# Search among crystals of space group Pmm2 for a given band gap

The search covers 11 crystals of space group Pmm2 and looks for a band gap of 1.6 eV within 0.1 eV. Each candidate is calculated in turn with B3LYP in VASP 6.6.1. The structures were relaxed beforehand with PBE. The mean atomic mass of each candidate is already known:

```
candidate   mean atomic mass (u)
HfTiPb2O6                  73.68
Sc5In3N8                   42.58
HfTiPb2Se6                111.46
BaSrHfTiO6                 54.73
ZnCdTeSe                   96.09
HfTiPb2S6                  83.31
Ga3InAs3P                  72.47
CaSn2PbO6                  58.07
BaSn2PbO6                  67.79
TiSnPb2O6                  67.70
SrSn2PbO6                  62.82
```

Within crystals of space group Pmm2, candidates with a higher mean atomic mass have mostly shown a smaller band gap in earlier results, which directs the selection. TiSnPb2O6 comes first and gives 3.5 eV. Since the value is too high, the next candidate is ZnCdTeSe, whose mean atomic mass is higher (96.09 u). Result: 1.6 eV. This crystal is the match, found after two runs.